Goal: find the pressure at which TaSbO5 (I4mm) has a lattice parameter c of 9.26 Å (±0.02 Å). All runs used PBE in VASP 6.6.1. Runs are only available at 0, 1.5, 3 and 4.5 GPa.

The first run, at 0 GPa, gives 9.31 Å. So far the result is too high. Because pressure usually shortens the lattice parameters, the setting moves to 3 GPa, which gives 9.14 Å. Drawing a straight line through the last two results gives about 0.9 GPa. At 1.5 GPa, the closest setting, the result is 9.23 Å. The target of 9.26 Å lies between the results for 0 GPa and 1.5 GPa, which are adjacent settings, yet neither is within the tolerance. 1.5 GPa comes closest at 9.23 Å. Linear interpolation puts the crossing near 0.9 GPa.